Volume per atom of HfNiSi (half-Heusler) as a function of biaxial strain in the (001) plane

For HfNiSi (half-Heusler), which biaxial strain in the (001) plane gives a volume per atom of 16.05 Å³, within 0.02 Å³? Each run is a PW91 calculation in SIESTA. The calculations can be done at -2.25, -1.5, -0.75 and 0 % and at no other setting.

Start at 0 %. Result: 16.21 Å³.

Because stretching a crystal usually gives it more volume and the current value is too high, the next setting to try is -1.5 %. This yields 15.90 Å³.

The last two runs define a straight line. It hits the target near -0.77 %. The run at -0.75 %, the nearest setting, gives 16.05 Å³.

That meets the tolerance, and the search stops after three runs.